**PdPt3Se8 (R-3): choosing the share of Se replaced by Te to reach a given Debye temperature**

The question here is at which share of Se replaced by Te the Debye temperature of PdPt3Se8 (R-3) reaches 215 K, within 2 K. I answered it with MACE-MPA-0 calculations in MACE 0.3.16. Only a fixed set of settings could be run, namely 0, 37.5, 62.5, 87.5 and 100 %.

My first calculation was made at 87.5 % and gave 188 K. The value was too low. Since one run alone does not indicate the direction, a second run followed at 37.5 %, giving 208 K. The change was in the right direction but too small. A run at 0 % gave 220 K. The search ended without a match. The target of 215 K falls between the results for the neighbouring settings 0 % and 37.5 %, but both lie outside the tolerance. I report 0 % as the closest, at 220 K, and linear interpolation places the target near 16 %.